The task is to find, among 12 crystals of three elements, a crystal whose maximum zone-centre phonon frequency without LO shift is 598 cm⁻¹ within 30 cm⁻¹. I run PBEsol in the unnamed plane-wave code for one candidate after another. Earlier calculations give the mean nearest-neighbour distance for each candidate, as listed here.

```
candidate,mean nearest-neighbour distance (Å)
ZrWGe2 (P-6m2),2.5626
WSiGe (P3_212),2.6023
BaLiP (P-62m),2.9894
Hf2PC (R3m),2.2366
La2Si2O7 (P2_1/m),1.7608
TaWO4 (I-4m2),1.9886
Mo2Si3Ge (P4mm),2.5941
TiSiC (Cmmm),1.9637
LaAl3Pd2 (P6/mmm),2.7215
Ti2CdSi (Pmmm),2.7190
InWO3 (cubic perovskite),2.1449
LaH2F (P6/mmm),2.3495
```

For crystals of three elements, a larger mean nearest-neighbour distance has mostly gone with a lower maximum zone-centre phonon frequency without LO shift in earlier results, and this guides my choice. I start with ZrWGe2. The calculation gives 271 cm⁻¹. The result is below the target. I therefore choose InWO3, with a smaller mean nearest-neighbour distance of 2.1449 Å, and get 485 cm⁻¹. From a linear estimate through the last two results, I expect the target near a mean nearest-neighbour distance of 1.9243 Å. The closest remaining candidate is TiSiC, at 1.9637 Å. It yields 754 cm⁻¹. By a straight line through the two latest results, the target should lie at a mean nearest-neighbour distance near 2.0688 Å. The remaining crystal closest to this is TaWO4 (1.9886 Å). Its result is 625 cm⁻¹. With this result I have found the crystal I was looking for.